Tuning the density of states near the Fermi level of BaSn3 (P6_3/mmc) through the share of Sn replaced by Ge

The target for BaSn3 (P6_3/mmc) is a density of states near the Fermi level of 0.343 states/eV per atom, within 0.006 states/eV per atom. The setting to find is the share of Sn replaced by Ge, and LDA calculations in the unnamed plane-wave code are used for it. Calculations can be done at 0, 16.7, 66.7, 83.3 and 100 % and at no other setting.

We start at 100 % and get 0.317 states/eV per atom. Too low on the first run, at the edge of the range. Only one direction is left to search. With 83.3 %, the result is 0.340 states/eV per atom. That matches 0.343 states/eV per atom within the tolerance, so no more runs are needed.